Crystals of space group P4/mmm that contain gallium screened for Fermi velocity

We calculate the Fermi velocity of 10 crystals of space group P4/mmm that contain gallium one after the other with PBE in Quantum ESPRESSO 7.5, until a value lies within 0.20 ×10⁵ m/s of 5.00 ×10⁵ m/s. Earlier calculations already provide the mean nearest-neighbour distance for each candidate. These values are:

```
candidate  mean nearest-neighbour distance (Å)
MnGa                                     2.650
GaInSb2                                  3.148
GaSb                                     3.257
GaInAs2                                  2.819
Y2GaAg                                   3.120
Ti2AlGa                                  2.810
AlGaNi2                                  2.516
NbGaCo2                                  2.536
GaInBi2                                  3.293
GaCuO2                                   2.065
```

Within crystals of space group P4/mmm that contain gallium, earlier results link a larger mean nearest-neighbour distance to a higher Fermi velocity in most cases. Candidates are chosen with this in mind.

For GaSb, the first candidate, the Fermi velocity comes out at 10.02 ×10⁵ m/s.

Too high. Next is NbGaCo2, whose mean nearest-neighbour distance is smaller at 2.536 Å. Result: 3.81 ×10⁵ m/s.

Linear estimate from the last two results: a mean nearest-neighbour distance of about 2.674 Å. Nearest remaining candidate: MnGa (2.650 Å). Result: 5.09 ×10⁵ m/s.

This crystal meets the target of 5.00 ×10⁵ m/s, and the search stops here.